### Screening crystals that contain barium for a given formation energy

Which of 10 crystals that contain barium has a formation energy of -2.69 eV/atom, within 0.10 eV/atom? We answer this by calculating the formation energy of one candidate after another with PBEsol in VASP.

For each candidate, the volume per atom from earlier calculations is given below.

```
candidate            volume per atom (Å³)
Ba2SrSn3O9 (P4/mmm)                  13.8
BaSrHfTiO6 (F-43m)                   13.1
Ba2Zr2Hf3O12 (R-3)                   13.8
BaHfP2O8 (P-3m1)                     14.8
Ba2CoNiSe4 (P4mm)                    23.4
Ba3ZrHf2O9 (P4/mmm)                  14.4
Ba2SrSc2S6 (I4mm)                    26.4
BaNi2Sb2O8 (R-3)                     14.0
Ba3SrSi8 (R32)                       24.2
BaAlGa (P-6m2)                       28.8
```

Earlier results for crystals that contain barium link a larger volume per atom to a higher formation energy in most cases, and the candidates are chosen accordingly.

As the first candidate, Ba2Zr2Hf3O12 has a formation energy of -3.45 eV/atom.

This is below the target, so a crystal with a larger volume per atom is next: BaHfP2O8, with 14.8 Å³. It gives -2.98 eV/atom.

Since the result falls short of the target, the next candidate has a larger volume per atom. This is Ba2CoNiSe4 (23.4 Å³), which gives -1.11 eV/atom.

No untried candidate has a volume per atom in the interval from 14.8 Å³ to 23.4 Å³, which is where the results and the search rule locate the wanted crystal. The search therefore stops here. The nearest result was that of BaHfP2O8, -2.98 eV/atom.